# Finding the biaxial strain in the (001) plane that gives AlCu2Ag2 (I4mm) a chosen volume per atom

This section looks for the biaxial strain in the (001) plane at which the volume per atom of AlCu2Ag2 (I4mm) comes to 14.927 Å³ (to within 0.005 Å³). The calculations use SevenNet-0 in SevenNet. Calculations can be run only at the following settings: -2.4, -1.6, -0.8 and 0 %.

Starting at 0 %, we obtain 14.994 Å³. As things stand the result is too high. We know that stretching a crystal usually gives it more volume, and this points towards -1.6 %. That setting gives 14.937 Å³.

The last step helped but did not reach the target. The next run, further along at -2.4 %, gives 14.912 Å³. The search ends without a setting that fits. Between -2.4 % and -1.6 %, which sit next to each other among the available settings, the results bracket 14.927 Å³ but both miss the tolerance. The nearer one is -1.6 %, giving 14.937 Å³, and a straight-line estimate places the target at about -1.92 %.

All of the runs set out above are collected in the following table, in the order in which they were made.

```
strain (%),volume per atom (Å³)
0,14.994
-1.6,14.937
-2.4,14.912
```